## Finding a crystal with a set formation energy among crystals of three elements

This search covers 15 crystals of three elements. The target is a formation energy of -1.42 eV/atom, with a tolerance of 0.10 eV/atom, and I calculate the candidates singly with AM05 in SIESTA 5.4.2.

For every candidate I already have the mean atomic mass, given in this table.

```
candidate	mean atomic mass (u)
NaCu4S4 (P-3m1)	45.05
CaNbO3 (R-3c)	36.20
TlCu2Br3 (Cmcm)	95.20
In2Ag2Bi (Cm)	130.87
Si2Ge3Pb (I-4m2)	80.21
ZnCd3Au4 (R-3m)	148.81
Ti2SN2 (Cmc2_1)	31.16
Si3PbC4 (P3m1)	42.44
La4SbAs3 (Pm-3m)	112.77
Ti2MoN3 (Immm)	38.95
Mg4Se3S (P3m1)	45.77
TiFeSb (half-Heusler)	75.16
Ag3Pd3Sn2 (Pmm2)	110.04
TiGeO4 (Pmmm)	30.75
Ca3GeS (Pm-3m)	44.98
```

For crystals of three elements, the formation energy is mostly higher where the mean atomic mass is higher, according to earlier results. This guided my choice. The first calculation, for TiGeO4, gives -2.41 eV/atom. The value is too low. So the next pick is Si2Ge3Pb, whose mean atomic mass is higher, at 80.21 u. It gives 0.17 eV/atom. From a linear estimate over the last two runs, the mean atomic mass should be about 49.73 u. The closest remaining candidate is Mg4Se3S at 45.77 u, which gives -1.25 eV/atom. Drawing a straight line through the two latest results suggests a mean atomic mass of roughly 41.65 u. The closest remaining crystal is Si3PbC4, at 42.44 u, which yields 0.41 eV/atom. Against the rule of thumb, Si3PbC4 took the result further from the target. The mean atomic mass is clearly not the only factor, and the search goes on. Since the result is too high, I moved to Ti2SN2, whose mean atomic mass is lower at 31.16 u. The result is -1.39 eV/atom. This crystal meets the target of -1.42 eV/atom, and I stopped the search here.